## Search for the share of Ga replaced by Se that gives GaP (zinc blende) the wanted lattice parameter a

Calculations with r2SCAN (unnamed code) were used to establish which share of Ga replaced by Se brings the lattice parameter a of GaP (zinc blende) to 5.482 Å, with a tolerance of 0.003 Å. At 0, 3.7, 6.25 and 12.5 %, and at no other setting, runs could be performed.

A value of 5.451 Å is obtained in the first run, at 0 %. At the outermost setting the value already fell short of the target, which leaves settings on one side only. Of these, 3.7 % is run next, with a result of 5.469 Å.

A linear estimate from the last two points puts the target near 6.4 %, so the next run is at 6.25 %, the closest available setting. It yields 5.484 Å. This lies within the tolerance, so the search ends here.